**Search over biaxial strain in the (001) plane for a target volume per atom of GaAs (zinc blende)**

The target is a volume per atom of 22.30 Å³ for GaAs (zinc blende), with a tolerance of 0.07 Å³. The setting varied is biaxial strain in the (001) plane, and each point is calculated with PBEsol in GPAW. Calculations are available only at -3, -1.5, 0, +1.5 and +3 %.

We start at 0 % and obtain 23.03 Å³. The search moves to -1.5 %, because the value is too high and stretching a crystal usually gives it more volume. The result there is 22.65 Å³. The last two runs, joined by a straight line, point to about -2.9 %. At -3 %, the nearest setting available, the result is 22.26 Å³. This is within the tolerance, so the search ends after three runs.